Using LDA in VASP 6.6.1, we searched among 14 crystals of two elements for one whose maximum zone-centre phonon frequency without LO shift is 725.28 cm⁻¹, allowing a deviation of 20.00 cm⁻¹, and calculated the candidates one by one. Earlier calculations have already given the mean nearest-neighbour distance for every candidate, and these values are collected in the following table.

```
candidate           mean nearest-neighbour distance (Å)
Al2O3 (R-3c)                                      1.849
Ga2O3 (P-3m1)                                     1.930
IrSn2 (fluorite)                                  2.734
FeAs (zinc blende)                                2.223
MnNi (P4/mmm)                                     2.449
Al3Mo (I4/mmm)                                    2.652
Si3Sn (P3m1)                                      2.405
SiO2 (P3_221)                                     1.613
VO2 (rutile)                                      1.884
GeC (rock salt)                                   2.158
SiGe (Pmma)                                       2.375
ZnAl2 (CdI2 type)                                 2.761
BaS (rock salt)                                   3.153
Si3Ge (P3m1)                                      2.355
```

Among crystals of two elements, a larger mean nearest-neighbour distance has generally gone together with a lower maximum zone-centre phonon frequency without LO shift in earlier results, so the search was steered accordingly.

A first calculation, for Al2O3, yielded a maximum zone-centre phonon frequency without LO shift of 754.47 cm⁻¹.

This is too high, so we turned next to a crystal with a larger mean nearest-neighbour distance, namely VO2, whose mean nearest-neighbour distance is 1.884 Å. It gave 722.49 cm⁻¹.

This brought the search to an end after two runs: VO2 gives 722.49 cm⁻¹, as close to 725.28 cm⁻¹ as required.